This search covers 14 crystals of space group P6_3/mmc. The aim is a maximum zone-centre phonon frequency without LO shift of 481.3 cm⁻¹, with a tolerance of 40.0 cm⁻¹, and the maximum zone-centre phonon frequency without LO shift is computed with r2SCAN+rVV10 in VASP for one candidate at a time.

For each candidate, the volume per atom is known from previous calculations, as listed below.

| candidate | volume per atom (Å³) |
|---|---|
| BAs | 18.426 |
| GaP | 24.428 |
| MoTe2 | 25.787 |
| GeC | 16.217 |
| WS2 | 18.063 |
| TiS2 | 19.583 |
| MoSe2 | 20.703 |
| BN | 8.848 |
| WSe2 | 20.670 |
| KMgBO3 | 10.841 |
| WTe2 | 25.735 |
| MoS2 | 18.050 |
| MgAgBO3 | 10.357 |
| SiC | 14.784 |

Among crystals of space group P6_3/mmc, a larger volume per atom has mostly gone together with a lower maximum zone-centre phonon frequency without LO shift in earlier results. That trend helps decide which candidate to try next.

A first run for WS2 yields 441.1 cm⁻¹.

The target lies higher, so we went to a crystal with a smaller volume per atom: MoS2, at 18.050 Å³, which gives 472.6 cm⁻¹.

MoS2 gives 472.6 cm⁻¹, which meets the target, so the search is complete after two runs.